Among 15 sheets that contain selenium, a crystal is sought whose band gap is 1.120 eV, within 0.050 eV. Each candidate is calculated in turn with r2SCAN+D3(BJ), using GPAW. For each candidate, previous calculations provide the mean nearest-neighbour distance, as shown below.

<table>
<tr><th>candidate</th><th>form</th><th>mean nearest-neighbour distance (Å)</th></tr>
<tr><td>ZrSeS</td><td>single layer</td><td>2.596</td></tr>
<tr><td>Bi2TeSe2</td><td>turned 180°, Se over Te</td><td>2.938</td></tr>
<tr><td>GaSe</td><td>4 layers</td><td>2.445</td></tr>
<tr><td>HfPt3Te4Se4</td><td>single layer</td><td>2.596</td></tr>
<tr><td>GeSn3Se8</td><td>single layer</td><td>2.643</td></tr>
<tr><td>Ga4Se3S</td><td>4 layers</td><td>2.411</td></tr>
<tr><td>WMoSe4</td><td>single layer</td><td>2.526</td></tr>
<tr><td>Bi2Te2Se</td><td>turned 180°, Te over Se</td><td>3.014</td></tr>
<tr><td>TiSe2</td><td>2 layers</td><td>2.547</td></tr>
<tr><td>W3MoSeS7</td><td>single layer</td><td>2.412</td></tr>
<tr><td>In2SeS</td><td>turned 180°, S over In</td><td>2.582</td></tr>
<tr><td>Al2SeS</td><td>parallel, Se over S</td><td>2.377</td></tr>
<tr><td>BiSbSe3</td><td>parallel, Se over Sb</td><td>2.853</td></tr>
<tr><td>Hf2SeS3</td><td>single layer</td><td>2.561</td></tr>
<tr><td>Hf3Se5S</td><td>2 layers</td><td>2.611</td></tr>
</table>

Earlier results for sheets that contain selenium show that those with a larger mean nearest-neighbour distance mostly have a smaller band gap. This guides the choice of candidates. First, GeSn3Se8 is calculated, giving 0.721 eV. Since the result is too low, WMoSe4 is chosen next for its smaller mean nearest-neighbour distance of 2.526 Å. The result is 1.593 eV. As the value is above the target, Hf3Se5S is tried next, having a larger mean nearest-neighbour distance (2.611 Å). It yields 0.986 eV. As the value is below the target, In2SeS is tried next, having a smaller mean nearest-neighbour distance (2.582 Å). It yields 1.641 eV. The result exceeds the target, so the search turns to a larger mean nearest-neighbour distance. With ZrSeS, whose mean nearest-neighbour distance is 2.596 Å, the value is 1.088 eV. This matches the target of 1.120 eV within the tolerance, so the search is complete.